The aim of this search is to find the share of Si replaced by Ge at which the density of states near the Fermi level of WSi2 (I4/mmm) reaches 0.292 states/eV per atom, within 0.008 states/eV per atom. Each run is a BEEF-vdW calculation in VASP. Only the settings 0, 25, 50, 75 and 100 % can be computed.

The starting point is 75 %, and the result there is 0.251 states/eV per atom. This is below the target, and a single run does not show which way to move, so a second run is made at 25 %. It gives 0.172 states/eV per atom. The last step went the wrong way, so the next run is at 100 %, on the other side. It gives 0.294 states/eV per atom. The search is complete after three runs, because this value is within the tolerance. Interpolating the results gives about 98.8 % as the setting where exactly 0.292 states/eV per atom would be reached.

The runs discussed so far appear below, listed in the order in which they were made.

```
share replaced (%),DOS within 0.4 eV of the Fermi level (states/eV per atom)
75,0.251
25,0.172
100,0.294
```